## MgTe (wurtzite): finding the biaxial strain in the (0001) plane that gives the wanted volume per atom

Goal for MgTe (wurtzite): find the biaxial strain in the (0001) plane that gives a volume per atom of 32.5 Å³, to within 0.1 Å³. Runs are done in VASP 6.6.1 at the PBEsol level. The available settings are -2.4, -1.2, 0, +1.2 and +2.4 %, and no others can be run.

Beginning with 0 %, the value comes out at 33.4 Å³. Stretching a crystal usually gives it more volume. With the value too high, that points to -1.2 % as the next setting. Result: 33.0 Å³. The last two runs, joined by a straight line, put the target near -2.7 %. Next is -2.4 %, the nearest available, with 32.5 Å³. That is within the tolerance of the target, so the search stops here.

Each run from the steps above appears here in sequence.

| strain (%) | volume per atom (Å³) |
|---|---|
| 0 | 33.4 |
| -1.2 | 33.0 |
| -2.4 | 32.5 |